The search concerns Al2Ga3N5 (Cm): which share of N replaced by O gives a lattice parameter a of 10.483 Å, within 0.004 Å? It is carried out with PBEsol in Quantum ESPRESSO. No settings other than 0, 6.67, 10 and 20 % are available for runs.

A first run at 20 % gives 10.518 Å. An extreme setting was used first and produced a result above the target. Only one side of the range is left to search. 6.67 % gave 10.476 Å.

A straight line through the two latest results meets the target at about 8.9 %. The setting 10 % is taken as nearest and gives 10.486 Å. This is within the tolerance of the target, and the search ends.